Using PBEsol in GPAW 26.7.0, calculate the electron affinity of 10 films that contain titanium one by one until one comes to 3.92 eV within 0.09 eV.

From previous calculations, the band gap of each candidate is as follows.

\begin{tabular}{lrrr}
\hline
candidate & crystal structure & film & band gap (eV) \\
\hline
BaTiS4(001) & C2/c & 11.1 Å & 1.2 \\
TiSnSe4(110) & Imma & 5.2 Å & 0.4 \\
Cs2TiCl6(111) & Fm-3m & 17.6 Å & 2.3 \\
TiS2(110) & I-42d & 9.5 Å & 1.2 \\
Sr2ZrTiO6(100) & I4/m & 5.6 Å & 3.6 \\
TiGeO4(001) & I4\_1/a & 10.2 Å & 2.6 \\
SrTiO3(100) & I4/mcm & 8.2 Å & 2.5 \\
MgTiBi2O6(11-20) & R-3 & 11.3 Å & 1.9 \\
La2MgTiO6(010) & P2\_1/c & 8.4 Å & 3.0 \\
CsRbTiF6(11-20) & P3m1 & 9.1 Å & 4.5 \\
\hline
\end{tabular}

Guide for the search: among films that contain titanium, the band gap and the electron affinity have mostly moved in opposite directions in earlier results, a larger band gap going with a smaller electron affinity.

First candidate: TiSnSe4(110), electron affinity 5.16 eV.

Since the last result is too high, tried MgTiBi2O6(11-20) (a larger band gap, 1.9 eV) and got 3.86 eV.

Match found: this is the crystal that was looked for. Search closed.